I ask which of 11 crystals of two elements has a Debye temperature of 184 K, within 10 K, and calculate the Debye temperature for one candidate at a time with vdW-DF-C09 in SIESTA. For each candidate, the table gives its volume per atom from earlier calculations.

| candidate | structure | volume per atom (Å³) |
|---|---|---|
| WO3 | P6/mmm | 15.120 |
| K2Se | antifluorite | 36.484 |
| PdPb2 | I4/mmm | 23.899 |
| IrO2 | Pa-3 | 9.608 |
| ZnO | zinc blende | 11.797 |
| SiGe | zinc blende | 21.876 |
| WO3 | P4/nmm | 13.990 |
| LaZn | CsCl type | 24.878 |
| PdSe2 | Pa-3 | 20.089 |
| WO3 | Cmcm | 14.018 |
| VRh3 | Cu3Au type | 13.351 |

Among crystals of two elements, a larger volume per atom has mostly gone with a lower Debye temperature in earlier results. I let this guide which candidate to try. A first calculation, for WO3 (P4/nmm), gives a Debye temperature of 524 K. To bring the value down I take LaZn, whose volume per atom of 24.878 Å³ is larger. It yields 237 K. The value exceeds the target. Next comes K2Se, with a larger volume per atom of 36.484 Å³, and it gives 186 K. This crystal meets the target of 184 K, so the search ends here.